Selecting crystals of space group P3m1 by their volume per atom: a worked example

Among 12 crystals of space group P3m1, we look for a volume per atom of 10.592 Å³ with a tolerance of 0.700 Å³. The volume per atom of each candidate is calculated with PBEsol in VASP 6.6.1, one at a time.

For every candidate, the mean atomic mass is already known. It is listed in the table below.

```
candidate    mean atomic mass (u)
NbCrMo2C2                      60
TiNbWN3                        61
CdSnS2                         74
ReWTeS9                        66
ZrTa3Al2C2                     89
Ta2Nb2CN                       96
Hg2Pb2SeS3                    124
Ga8As7N                        69
Hf3Nb3Al2C4                    76
ZrNb4VN6                       50
TiAl2Mo3C2                     52
TaGaGeC                        84
```

For crystals of space group P3m1, earlier results give a useful rule: when the mean atomic mass is higher, the volume per atom is mostly larger too. The choice below follows this rule.

1. First, Ta2Nb2CN is calculated. The result is a volume per atom of 13.516 Å³.
2. The value exceeds the target, so a crystal with a lower mean atomic mass comes next. For ZrTa3Al2C2, with 89 u, the result is 14.740 Å³.
3. The result for ZrTa3Al2C2 moved away from the target, against the rule of thumb. So the mean atomic mass does not decide everything. The search continues. To lower the result, we choose a lower mean atomic mass. The candidate Hf3Nb3Al2C4 (76 u) gives 14.045 Å³.
4. Too high. Following the rule of thumb, we pick ReWTeS9, with a lower mean atomic mass of 66 u. The result is 28.643 Å³.
5. Here the rule of thumb fails. The result for ReWTeS9 moved away from the target, so the mean atomic mass is not the whole story. We keep searching. To lower the result, we choose a lower mean atomic mass. The candidate ZrNb4VN6 (50 u) gives 10.362 Å³.

No further crystals need to be checked, because this result is within the tolerance. This crystal is the one that was looked for.